Question: at which biaxial strain in the (0001) plane does the volume per atom of Sc2AlInO6 (R3) reach 11.096 Å³, within 0.009 Å³? Calculations with PBEsol in SIESTA 5.4.2 answer it. Runs are possible only at 0, +0.5, +1 and +1.5 %.

Starting at 0 %, the calculation returns 11.033 Å³. With the value too low, the search turns to +1 %, because stretching a crystal usually gives it more volume. The run gives 11.156 Å³. The last two runs, joined by a straight line, point to about +0.51 %. The next run, at +0.5 %, the nearest available setting, gives 11.094 Å³. This meets the target of 11.096 Å³ within the tolerance, and the search stops.